Which of 16 crystals of space group P3m1 that contain sulfur has a band gap of 0.66 eV, within 0.09 eV? I worked through them one at a time with WC calculations in Elk. The crystal structures come from a prior PBEsol relaxation. I started from the mean atomic mass, which is known for all candidates:

```
candidate,mean atomic mass (u)
ZnHgS2,82.52
Sn2SeS,87.11
Zn2Pb2Te2SeS,113.92
Zn2Cd2Te2SeS,90.23
ZnHgSeS,94.25
Zn2Be2Te2SeS,64.38
MgZn3S4,43.59
MgZnCdS3,49.71
CdHgS2,94.28
CdHgSeS,106.01
Zn2HgS3,71.25
Zn2Hg2Te2SeS,112.27
HgPbSeS,129.71
MgZn2S3,41.87
Pb3TeSeS,143.37
MgCdS2,50.21
```

In earlier results for crystals of space group P3m1 that contain sulfur, the ones with a higher mean atomic mass mostly had a smaller band gap, which is what I used here. For Sn2SeS, my first candidate, the band gap is 0.00 eV. That is too low. The next candidate has a lower mean atomic mass. It is Zn2Be2Te2SeS, at 64.38 u, and it gives 1.01 eV. Fitting a straight line to the last two results, the target should be at a mean atomic mass of roughly 72.26 u. The closest remaining candidate is Zn2HgS3 (71.25 u), which gives 0.62 eV. That matches 0.66 eV, so this is the crystal I was after, found in three runs.